In this part I wanted to find out at which strain along [001] under uniaxial stress the transverse strain of B2AsN (P-4m2) reaches 0.347 %, within 0.030 %. To answer this I ran calculations with optPBE-vdW in VASP. My calculations are limited to the settings -1.6, -0.8, +0.8 and +1.6 %.

For a starting point I chose +0.8 %. This gave −0.156 %.

The value so far was too low. Since a crystal that is stretched in one direction usually shrinks across it, I moved to −1.6 %, which gave 0.346 %.

That is close enough to the target of 0.347 %, and the search ended after two runs.